**Dependence of the volume per atom of Hf5CN4 (I4/m) on share of N replaced by P**

This entry determines the share of N replaced by P at which the volume per atom of Hf5CN4 (I4/m) reaches 13.0 Å³, within 0.2 Å³, using PET-OMat-S calculations in UPET 0.3.1. The data cover the settings 0, 25, 50, 75 and 100 % and no others.

The first run, at 0 %, gives 11.9 Å³. Too low a value at the very first setting, which lies at one end of the range, leaves settings on one side only. Of these, 50 % is tried next and gives 14.5 Å³.

Drawing a straight line through the two latest results puts the target near 21 %. At 25 %, the nearest setting, the result is 13.1 Å³. With that, the result lies within the tolerance, and the search stops after three runs.